The target is a mean nearest-neighbour distance of 2.4534 Å ± 0.0010 Å for GaInAsP (R3m). The biaxial strain in the (0001) plane is varied, and each setting is evaluated with LDA in VASP. Runs can be carried out at -1.5, -0.75, 0, +0.75 and +1.5 % and at no other settings.

Starting at 0 % gave 2.4484 Å.

Because stretching a crystal usually moves its atoms apart, a result that is too low indicates on which side the next setting lies. +1.5 % was therefore run, giving 2.4576 Å.

A straight line through the last two runs reaches the target at about +0.82 %. The nearest available setting, +0.75 %, gave 2.4531 Å.

At +0.75 %, the result of 2.4531 Å satisfies the target of 2.4534 Å. In total, three runs were needed.

All runs described above are listed in the following table in the order in which they were carried out.

| strain (%) | mean nearest-neighbour distance (Å) |
|---|---|
| 0 | 2.4484 |
| 1.5 | 2.4576 |
| 0.75 | 2.4531 |